Search of crystals of four elements for a given elastic constant C13

Which of 14 crystals of four elements has an elastic constant C13 of 103.94 GPa, within 3.00 GPa? The elastic constant C13 is calculated with PET-OMat-S+D3(BJ) in UPET 0.3.1, one candidate at a time. Earlier calculations provide the mean nearest-neighbour distance of every candidate, listed below.

```
candidate     structure  mean nearest-neighbour distance (Å)
Zn3CdTe2Se2        P3m1                                2.548
Ga4Sb2AsP         P-4m2                                2.498
Cs2SnPbCl6         P4/m                                2.966
In8Te4Se3S         P3m1                                2.740
Y2Sc3In2N7          R3m                                2.300
YScGaN3            P3m1                                2.245
Cd4Te2SeS           R3m                                2.669
CaMg2BiAs          P3m1                                2.804
Cd4TeSe2S         P-42m                                2.621
AlInCu2O4          R-3m                                1.904
MgSn2I3Br3        P-31m                                2.861
Cu2HgGeTe4        I-42m                                2.597
Mg2In2Te2Se3      P-3m1                                2.654
Al2Ga2InSb5         R3m                                2.675
```

In earlier results for crystals of four elements, the elastic constant C13 is mostly lower where the mean nearest-neighbour distance is larger. Candidates are chosen accordingly. Starting with CaMg2BiAs gives 27.49 GPa. Since the value is too low, the search moves to a smaller mean nearest-neighbour distance: YScGaN3 (2.245 Å), giving 91.38 GPa. Too low. Next is AlInCu2O4, whose mean nearest-neighbour distance is smaller at 1.904 Å, giving 102.86 GPa. With the result inside the tolerance of the target, this crystal is the one sought. The search took three runs.